## Selecting from crystals of space group Cm that contain ruthenium by net spin moment per atom

Among 11 crystals of space group Cm that contain ruthenium, we seek one with a net spin moment per atom of 1.0 μB ± 0.1 μB, computing candidates in turn with PBEsol using VASP. Each candidate's volume per atom, taken from earlier calculations, is listed in the table.

| candidate | volume per atom (Å³) |
|---|---|
| FeCo3Ni6Ru2 | 11.0 |
| Co4Ni2Ru | 10.8 |
| CoRu | 11.8 |
| Fe2Co3Ni6Ru | 10.7 |
| CoNi2RhRu | 11.6 |
| Co2NiRhRu | 11.6 |
| FeRuBi2O6 | 12.6 |
| NbV2RuO8 | 12.0 |
| LaTi2RuO6 | 11.8 |
| CoNiRu2 | 11.9 |
| Ti2FeRuO6 | 14.0 |

Among crystals of space group Cm that contain ruthenium, a larger volume per atom has mostly gone with a smaller net spin moment per atom in earlier results, and this guides the search. We start with NbV2RuO8, whose net spin moment per atom comes out as 0.1 μB. Too low. A smaller volume per atom is needed, so Fe2Co3Ni6Ru (volume per atom 10.7 Å³) is calculated, giving 1.0 μB. This crystal meets the target of 1.0 μB, ending the search after two runs.